Matching a target ionisation energy within a set of films that contain antimony

Target: an ionisation energy of 5.29 eV, within 0.03 eV, among 9 films that contain antimony. Candidates are calculated one at a time with HSE06 in VASP 6.6.1. Geometry relaxation was done separately, with PBEsol.

The table below lists the band gap of every candidate, taken from earlier calculations.

\begin{tabular}{lrrr}
\hline
candidate & crystal structure & film & band gap (eV) \\
\hline
AlIn2Sb2P(010) & Cm & 4.4 Å & 2.12 \\
In2SbAs(11-20) & R3m & 4.5 Å & 1.95 \\
Ga3Sb2As(100) & I-4m2 & 6.3 Å & 0.48 \\
KSbO2(001) & C2/c & 9.2 Å & 2.98 \\
In5Sb2As3(110) & – & 11 Å, Sb at the surface & 1.03 \\
AlSb(110) & zinc blende & 13.1 Å & 1.24 \\
BiSb(11-20) & R3m & 8.9 Å & 0.34 \\
LiSbTe2(10-10) & P-3m1 & 14.8 Å & 1.15 \\
AlInSbP(11-20) & P3m1 & 8.5 Å & 2.01 \\
\hline
\end{tabular}

Earlier results for films that contain antimony show that those with a larger band gap mostly have a higher ionisation energy. This guides the choice of candidates.

The search begins with AlInSbP(11-20), which gives 5.53 eV. A candidate with a smaller band gap should bring the value down. The next one is AlSb(110), whose band gap is 1.24 eV, and it gives 5.28 eV. This crystal satisfies the search for 5.29 eV. Total: two runs.